The aim is to find the biaxial strain in the (001) plane at which the volume per atom of SiGeSn2 (Pmm2) equals 27.11 Å³ to within 0.02 Å³. I use LDA calculations carried out with Quantum ESPRESSO. I could only run calculations at -0.5, 0, +0.5 and +1 %, so the answer is restricted to these settings.

I begin at 0 %, where I find 26.85 Å³. At this point my result was too low. It is known that stretching a crystal usually gives it more volume, so the next setting I chose was +0.5 %, and it yielded 26.99 Å³.

Following a straight line through the last two runs, the target should lie near +0.93 %. The nearest available setting, +1 %, gives 27.12 Å³. This matches the target of 27.11 Å³ within the tolerance, so I stopped the search after three runs.